Calculations with PBE, performed with Quantum ESPRESSO 7.5, are used to establish at which biaxial strain in the (001) plane the density of GaN (zinc blende) comes to 5.91 g/cm³ within 0.01 g/cm³. The settings open to calculation are restricted to -0.75, 0, +0.75 and +1.5 %.

The first run, at −0.75 %, gives 5.95 g/cm³. Because the current result is too high and stretching a crystal usually lowers its density, the search proceeds to +0.75 %. The value found there is 5.87 g/cm³. A straight line through the last two runs reaches the target at about 0.00 %. The nearest available setting is 0 %, which gives 5.91 g/cm³. This is within the tolerance, and the search ends.